A search over biaxial strain in the (001) plane for a target band gap in Li4BrCl3 (C2/m)

This protocol describes a search for the biaxial strain in the (001) plane at which the band gap of Li4BrCl3 (C2/m) equals 5.39 eV within 0.01 eV. All runs use PBEsol in Quantum ESPRESSO 7.5. Keep in mind that calculations are possible at -1.5, 0, +1.5 and +3 % and at no other settings.

At 0 %, the first calculation gives 5.46 eV.
The result lies above the target. Since one run gives no direction, we probe at +1.5 % and get 5.39 eV.
This lies within the tolerance around the target of 5.39 eV, so the search ends after two runs.